We have been working through 9 crystals that contain carbon to find one with a minimum direct gap of 4.396 eV, within 0.090 eV, by calculating the minimum direct gap of each candidate in turn with optB88-vdW in SIESTA 5.4.2. Structural relaxation had already been carried out with PBE before these values were calculated. Below, each candidate appears with its mean atomic mass, which was available from the outset.

```
candidate        mean atomic mass (u)
ZnCdC2S6 (R-3)                     39
Si2GeC3 (P3m1)                     27
MgCdC2S6 (R-3)                     35
HfSiC2 (P3m1)                      58
Si2CN4 (Aea2)                      18
Si5SnC6 (P3m1)                     28
ZrSiC2 (P6_3mc)                    36
Al4C3 (R-3m)                       21
TiSi2C3 (P3m1)                     23
```

Within crystals that contain carbon, earlier results show the mean atomic mass and the minimum direct gap moving in opposite directions for the most part, with a higher mean atomic mass mostly meaning a smaller minimum direct gap, and this informed the order of the search.

A first calculation, for Si5SnC6, yielded a minimum direct gap of 2.671 eV. The result was too low. We therefore chose a candidate with a lower mean atomic mass, Si2CN4 with 18 u, and obtained 4.349 eV. That matches the target of 4.396 eV, and the search was complete.